The aim was a mean nearest-neighbour distance of 2.8103 Å for InTe (I4/mcm), with a tolerance of 0.0090 Å, reached by varying the share of In replaced by Ga. All runs were done in GPAW at the PBEsol level. Runs were available for 0, 25, 50, 75 and 100 %, and only for these.

The search began at 0 %, which gave 2.9909 Å.

Next came 50 %, which gave 2.8610 Å. It was chosen because the first run, made at an extreme setting, had given a value that was too high, leaving settings on one side only.

A linear estimate from the last two runs put the target at about 70 %. The run was made at 75 %, the closest setting available, and gave 2.8456 Å.

Since the last step had not gone far enough, the search continued to 100 %. The result was 2.8144 Å.

The result lay within the tolerance of the target, so no further runs were made.